The goal is to find the share of Ge replaced by Zr at which the density for SiGe3O8 (P2/m) comes to 5.166 g/cm³, within 0.030 g/cm³. I ran CHGNet 0.3.0 calculations in the chgnet package at several settings. The calculations can only be done at 0, 33.3, 66.7 and 100 %. Any answer has to come from that set.

The first run, at 100 %, gives 4.994 g/cm³. Since the first run used an extreme setting and its value was too low, the search can only move one way from there. The next run, with 33.3 %, gave 5.366 g/cm³. The linear estimate from the last two runs is about 69 %. I used the nearest available setting, 66.7 %, and got 5.158 g/cm³. That sits within the tolerance of the target, so no further runs are needed. Total: three runs.